The goal is a mean nearest-neighbour distance of 2.942 Å for Sc2AlGa (Cmmm), within 0.002 Å, by adjusting the biaxial strain in the (100) plane. The runs below were done with PET-OMAD-S in UPET 0.3.1. Of all the settings one might want, only 0, +0.8, +1.6 and +2.4 % can actually be computed.

The first run, at 0 %, gives 2.920 Å. So far the result is too low, and because stretching a crystal usually moves its atoms apart, the search moves to +1.6 %. That run gives 2.943 Å. That is within tolerance of the target, so the search stops here.